Which of these 13 films with (10-10) faces that contain selenium has a minimum direct gap of 1.12 eV, within 0.06 eV? I answered this with PBEsol calculations in VASP, one candidate after another.

For reference, here is the mean nearest-neighbour distance of every candidate from earlier calculations.

| candidate | crystal structure | film | mean nearest-neighbour distance (Å) |
|---|---|---|---|
| MgSe(10-10) | wurtzite | 11.0 Å | 2.52 |
| Sn3Te2Se(10-10) | P-3m1 | 7.6 Å | 2.88 |
| Cd4TeSe3(10-10) | – | 15 Å, Te at the surface | 2.64 |
| Cd3TeSe2(10-10) | – | 11 Å, Te at the surface | 2.64 |
| Pb6SeS5(10-10) | P-3m1 | 10.9 Å | 2.76 |
| HgSe(10-10) | wurtzite | 3.8 Å | 2.58 |
| Zn3Te2Se(10-10) | – | 11 Å, Se at the surface | 2.50 |
| Cd2SeS(10-10) | P6_3mc | 7.3 Å | 2.49 |
| ZnSe(10-10) | P6_3mc | 3.4 Å | 2.36 |
| Cd3Se2S(10-10) | P-3m1 | 6.8 Å | 2.53 |
| Al6SeC3S2(10-10) | – | 10 Å, Al at the surface | 2.01 |
| Zn2TeSe(10-10) | – | 7 Å, Se at the surface | 2.44 |
| CdSe(10-10) | wurtzite | 11.2 Å | 2.59 |

The choice is guided by earlier results for films with (10-10) faces that contain selenium, where a larger mean nearest-neighbour distance has mostly come with a smaller minimum direct gap.

For Cd4TeSe3(10-10), the first candidate, I get 0.58 eV. Too low, so I move to a smaller mean nearest-neighbour distance and pick Cd2SeS(10-10) (2.49 Å). The result is 1.08 eV. This is the crystal I was looking for.